### Adjusting the pressure to set the maximum zone-centre phonon frequency without LO shift of GaP (wurtzite)

The question was at which pressure the maximum zone-centre phonon frequency without LO shift of GaP (wurtzite) would reach 374.3 cm⁻¹, within 0.5 cm⁻¹. Calculations with PBEsol in the unnamed code were used to answer it. Only the settings 0, 0.5, 1, 1.5 and 2 GPa were open to calculation.

Starting at 0 GPa, the calculation gave 366.3 cm⁻¹. A value that was too low came from the first run, which had used the outermost setting. This left settings on a single side, and the run with 0.5 GPa that came next gave 369.1 cm⁻¹. The last two runs, joined by a straight line, pointed to about 1.43 GPa. The next run was therefore made at 1.5 GPa, the nearest setting available, and gave 374.5 cm⁻¹. With this value inside the tolerance, the search was complete after three runs.